**Setting the lattice parameter a of Al2In3As5 (Imm2) through the choice of share of As replaced by P**

Which share of As replaced by P gives Al2In3As5 (Imm2) a lattice parameter a of 4.2273 Å, within 0.0060 Å? Runs with PBE in VASP settle it. Only 0, 20, 60, 80 and 100 % are available as settings for the runs.

The run at 80 % comes first and returns 4.1133 Å. Too low. With a single point the direction is unknown, so we try 20 %, which gives 4.2097 Å. A straight line through the last two results points to roughly 9 %. We take 0 %, the nearest setting available, and get 4.2409 Å. Result: no suitable setting. The target 4.2273 Å falls between the results of the adjacent settings 0 % and 20 %, both outside the tolerance. Best is 0 %, with 4.2409 Å, and a linear estimate gives about 9 %.